The question is which biaxial strain in the (010) plane brings the mean nearest-neighbour distance of W2TeS3 (Imm2) to 2.472 Å, within 0.001 Å. Each run uses MACE-MPA-0+D3(BJ) in MACE 0.3.16. Runs can be made at -1.2, 0, +1.2 and +2.4 % and at no other settings.

The search starts at 0 % and gets 2.458 Å. The current value is too low. As stretching a crystal usually moves its atoms apart, the search steps to +2.4 % and obtains 2.472 Å. That is close enough to 2.472 Å, within tolerance, so no further run is made.